This section searches 11 crystals that contain chromium for one whose effective electron mass is 1.002 mₑ, within 0.200 mₑ. Each candidate is calculated separately with r2SCAN in the unnamed code.

Values of band gap from earlier calculations are available for all candidates and are given below.

| candidate | structure | band gap (eV) |
|---|---|---|
| MnCr2S4 | spinel | 1.1 |
| CrBiO3 | R32 | 1.0 |
| Cr2GeO4F2 | Pnma | 2.4 |
| Ca2CrWO8 | I-4m2 | 3.1 |
| Na3CrI6 | P-31c | 1.6 |
| CsLiCrO4 | F-43m | 3.2 |
| CrSi2 | P6_422 | 0.6 |
| Cr2CdS4 | spinel | 1.3 |
| ZnCr2S4 | spinel | 0.9 |
| Rb3Cr2Cl9 | P6_3/mmc | 2.4 |
| Na3CrBr6 | P-31c | 2.4 |

For crystals that contain chromium, a larger band gap has in earlier results usually been accompanied by a larger effective electron mass. The next candidate was selected accordingly.

The search begins with CsLiCrO4, which gives 3.682 mₑ. This result is too high, so a crystal with a smaller band gap is taken next: Na3CrI6, with 1.6 eV. It gives 6.172 mₑ. The calculation for Na3CrI6 moved the result away from the target, in contradiction to the rule of thumb. The band gap alone does not decide the outcome, and further candidates are calculated. Since the result is too high, CrSi2 is chosen next for its smaller band gap of 0.6 eV. Its calculated value is 0.881 mₑ. As the result lies within the tolerance, the search ended with this crystal.